The task is to pick from 13 crystals that contain platinum the one whose elastic constant C12 is 198.0 GPa, to within 5.0 GPa. Each candidate in turn is calculated with PBEsol, using VASP.

Earlier calculations give the formation energy of each candidate:

```
candidate,structure,formation energy (eV/atom)
NbGaPt,half-Heusler,-0.608
FeAuPt2,P4/mmm,-0.032
NbInPt,half-Heusler,-0.425
ThPt3,Cu3Au type,-1.056
FeNi6Pt,Fm-3m,-0.061
AgPt3,Cu3Au type,0.026
PdPt3,Cu3Au type,-0.026
TaAlCuPt,F-43m,-0.409
BaGa3Pt,I4mm,-0.662
FeNiPt2,P4/mmm,-0.188
In2Pt,antifluorite,-0.481
SrPt2,cubic Laves,-0.833
AlInPt,half-Heusler,-0.602
```

In crystals that contain platinum, a higher formation energy tends to come with a higher elastic constant C12. Earlier results show this, and it steers the next pick.

The first calculation, for BaGa3Pt, gives an elastic constant C12 of 36.2 GPa. Since the value is too low, the next candidate has a higher formation energy. That is AgPt3, with 0.026 eV/atom. Its result is 208.8 GPa. Assuming a straight line through the last two results, the target lies at a formation energy of about −0.017 eV/atom. We pick PdPt3, whose formation energy of −0.026 eV/atom is closest, and get 237.5 GPa. The result for PdPt3 went the wrong way. The formation energy does not fully control the result. The search continues. Since the value is too high, the next candidate has a lower formation energy. That is FeNiPt2, with −0.188 eV/atom. Its result is 203.7 GPa. This lies above the target. We move to a lower formation energy and pick TaAlCuPt (−0.409 eV/atom). It gives 195.9 GPa. So this crystal is the one. The search took five runs.